The aim is to find the biaxial strain in the (100) plane at which AlIn2SbP2 (Imm2) has a density of 4.52 g/cm³, to within 0.01 g/cm³. Calculations were carried out with PBEsol in the unnamed plane-wave code. The setting may take the values -0.75, 0, +0.75 and +1.5 % and no others.

The first run, at 0 %, gives 4.61 g/cm³. The result up to this point is too high. Given that stretching a crystal usually lowers its density, the setting +0.75 % is taken next, and it gives 4.57 g/cm³. From a linear estimate based on the last two runs, about +1.69 % is expected to give the target. The calculation is therefore run at +1.5 % and returns 4.52 g/cm³. This result is close enough to the target, within the stated tolerance, and the search ends at this point.